Selecting from crystals of space group I-4m2 that contain arsenic by elastic constant C44

Among 9 crystals of space group I-4m2 that contain arsenic, we want one with an elastic constant C44 of 30 GPa, give or take 1 GPa. The calculations use PET-MAD-S 1.6 in UPET and treat one candidate per run. The following table gives the formation energy for each candidate, as obtained in earlier calculations.

```
candidate   formation energy (eV/atom)
Al3Ga2As4P                       -0.57
Ga2InAsP2                        -0.43
AlIn2As2P                        -0.45
Al5In2As7                        -0.54
Ga3SbAs2                         -0.35
InB2Sb2As                         0.23
Al3As2P                          -0.65
Al3SbAs2                         -0.47
In5Sb4As                         -0.25
```

The search is guided by a trend seen in earlier results for crystals of space group I-4m2 that contain arsenic. Those with a higher formation energy mostly have a lower elastic constant C44.

The search begins with InB2Sb2As, whose elastic constant C44 is 4 GPa. Since the value is too low, we pick In5Sb4As, whose formation energy is lower at -0.25 eV/atom. The calculation gives 30 GPa. That settles it after two runs: this crystal is the one we were looking for.